# Determination of the thickness of a hydrogen-capped film with (100) faces at which SiGe (Pmma) attains a specified minimum direct gap

At which thickness of a hydrogen-capped film with (100) faces does the minimum direct gap of SiGe (Pmma) come to 1.127 eV, to within 0.030 eV? This is answered here by revPBE calculations using VASP. All crystal structures had first been relaxed with PBE before the values were calculated. The available settings are restricted to 4, 7.9, 11.9 and 15.8 Å.

Starting at 15.8 Å, the calculation yields 1.027 eV.

At the outermost setting used in the first run, the value came out too low, which leaves only the settings on one side. Of these, 11.9 Å is taken next and gives 1.114 eV. The target of 1.127 eV is thus reached within the tolerance, and the search ends here.